Among 14 crystals that contain lutetium, the aim was to find one with a shear modulus of 24.4 GPa within 3.0 GPa. The shear modulus was calculated for one candidate at a time with PBE in VASP. Earlier calculations had given the mean nearest-neighbour distance of every candidate. These values are collected in the following table.

```
candidate,mean nearest-neighbour distance (Å)
LuGaO3 (R3c),2.01
LuY2Ni3Sb3 (P3m1),2.72
LuYO3 (R3c),2.20
LuY3N4 (Pm-3m),2.43
LuGa3 (Cu3Au type),2.98
NaLuO2 (I4_1/amd),2.24
LuMg3 (Cu3Au type),3.26
LuTl3 (Cu3Au type),3.36
LuGaIn2O6 (P-6m2),2.09
LuMg (CsCl type),3.23
Lu2PN (P4/mmm),2.59
LuYV2O8 (I-4),1.84
Lu2GaInO6 (P-6m2),2.07
LuTaO4 (Cmmm),2.03
```

Candidates were selected using the trend found earlier for crystals that contain lutetium: a larger mean nearest-neighbour distance mostly came with a lower shear modulus.

Starting with Lu2GaInO6, we obtained 66.0 GPa. The result was too high, so a crystal with a larger mean nearest-neighbour distance was chosen next: LuY2Ni3Sb3, with a mean nearest-neighbour distance of 2.72 Å. It gave 57.6 GPa. Since the value exceeded the target, the next candidate had a larger mean nearest-neighbour distance. This was LuMg3 (3.26 Å), which gave 15.3 GPa. The straight line through the previous two results reached the target at a mean nearest-neighbour distance of about 3.14 Å. Among those left, LuMg was nearest, at 3.23 Å, and its result was 25.6 GPa. With this result, the crystal that was looked for had been found.